### Finding the biaxial strain in the (10-10) plane that gives RbLaS2 (R-3m) the wanted density

At which biaxial strain in the (10-10) plane does the density of RbLaS2 (R-3m) reach 3.958 g/cm³, within 0.010 g/cm³? We answer this with PBEsol calculations in CP2K. Only -2.4, -1.2, 0, +1.2 and +2.4 % are available as settings for the runs.

Our first run uses 0 % and returns 3.981 g/cm³. So far the result is too high. We know that stretching a crystal usually lowers its density, so the next run uses +1.2 % and gives 3.918 g/cm³. We find no setting that hits 3.958 g/cm³. The results for 0 % and +1.2 % sit on either side of it, both outside the tolerance. Of the two, 0 % is closer, with 3.981 g/cm³. A straight line through both results crosses 3.958 g/cm³ near +0.4 %.